Calculations with VASP 6.6.1 at the r2SCAN level are used to find the pressure at which FeNi3 (Cu3Au type) has a lattice parameter a of 3.501 Å ± 0.002 Å. The data set contains runs at 0, 2.5, 5 and 7.5 GPa and at no other settings.

The search starts at 0 GPa, which gives 3.514 Å. The current value is too high. Since pressure usually shortens the lattice parameters, the next setting is 5 GPa, which gives 3.488 Å. The last two runs, joined by a straight line, give an estimate of 2.5 GPa. At 2.5 GPa, the nearest setting available, the result is 3.501 Å. This value meets the target within the tolerance, and the search is finished after three runs.